This entry records a search for the pressure at which K4ZnAs2 (R-3m) attains a lattice parameter c of 26.56 Å to within 0.04 Å, using PBEsol in GPAW 26.7.0. Calculations for this entry are available only at 0, 0.5, 1 and 1.5 GPa.

The first run, at 0 GPa, gives 26.65 Å. Given that pressure usually shortens the lattice parameters, a result that is too high calls for a move toward 0.5 GPa. The run there gives 26.45 Å. The search ends without a setting inside the tolerance. The target of 26.56 Å lies between the results for 0 GPa and 0.5 GPa, which are neighbours among the available settings, but both miss it. The closest is 0 GPa, with 26.65 Å. Interpolating linearly between them places the target at roughly 0.23 GPa.